For ReO3 (ReO3 type), the pressure is varied until the volume per atom equals 12.86 Å³ within 0.04 Å³. Each run is a PET-OMat-S calculation in UPET. The set of permitted settings is 0, 5, 10 and 15 GPa. Runs outside this set are not possible.

At 0 GPa, the first result is 13.62 Å³. Status: too high. Because pressure lowers the volume per atom, the search moves to 10 GPa, which yields 13.09 Å³.

By a linear estimate, the target lies at about 14.3 GPa. Running at the nearest available setting, 15 GPa, gives 12.87 Å³. The result meets the target of 12.86 Å³ within tolerance. The search ends after three runs.